Which of the crystals of three elements has the wanted Young's modulus

This entry looks for a Young's modulus of 26.31 GPa, to within 6.00 GPa, among 12 crystals of three elements, calculating one candidate at a time with PET-OMAD-S in UPET. From earlier runs, the volume per atom of each candidate is as follows.

```
candidate              volume per atom (Å³)
ZrPtGe2 (Pmn2_1)                      17.34
RbKCl2 (P4/mmm)                       32.91
AlIn6As7 (I-4m2)                      27.43
MgWSe4 (P2/c)                         23.12
Ti6C5N (C2/m)                          9.78
ScPtSb (half-Heusler)                 20.95
Ge7Sn3Pb2 (Cm)                        28.55
BaCaSb4 (Pm)                          30.77
Ti3InC (Pm-3m)                        14.81
CaCd2Sb2 (P-3m1)                      27.83
SrMg4Si3 (P4/mmm)                     21.65
AlCuTe2 (I-42d)                       26.98
```

Among crystals of three elements, a larger volume per atom has mostly gone with a lower Young's modulus in earlier results, so the choice is made with that in mind.

1. For SrMg4Si3, the first candidate, the calculated Young's modulus is 92.81 GPa.
2. With the value too high, AlCuTe2 comes next for its larger volume per atom of 26.98 Å³, and it gives 56.70 GPa.
3. The linear estimate from the last two results is a volume per atom of about 31.47 Å³. Of the crystals left, BaCaSb4, at 30.77 Å³, is nearest, and it gives 51.46 GPa.
4. The result lies above the target, so the search moves to a larger volume per atom. RbKCl2, at 32.91 Å³, gives 22.67 GPa.

This is the crystal we were looking for, so the search stops here.